The question was at which biaxial strain in the (11-20) plane the volume per atom of Mg4Ta2O9 (P-3c1) reached 10.425 Å³, within 0.030 Å³. It was answered with r2SCAN calculations in VASP 6.6.1. Runs were available for -2.4, -1.2, 0, +1.2 and +2.4 %, and only for these.

Starting at 0 %, the calculation returned 10.744 Å³. The result up to this point was too high, and stretching a crystal usually gives it more volume. The search accordingly moved to -1.2 %, where the value was 10.577 Å³.

A straight line through the last two runs reached the target at about -2.3 %. The nearest available setting was -2.4 %, which gave 10.411 Å³. Since this met the target within the tolerance, the search was complete after three runs.